Using UPET at the PET-OMAD-S level, we search for the biaxial strain in the (001) plane at which SiGeSn2O8 (Pmmm) attains a density of 6.05 g/cm³, to within 0.01 g/cm³. The settings considered here are limited to -1, 0, +1 and +2 %.

The first calculation, at 0 %, gives 6.15 g/cm³.

The result to date is too high. It is established that stretching a crystal usually lowers its density, so the search continues with +1 %, for which a value of 6.05 g/cm³ is obtained. This value meets the target within the tolerance, and no further calculations are required.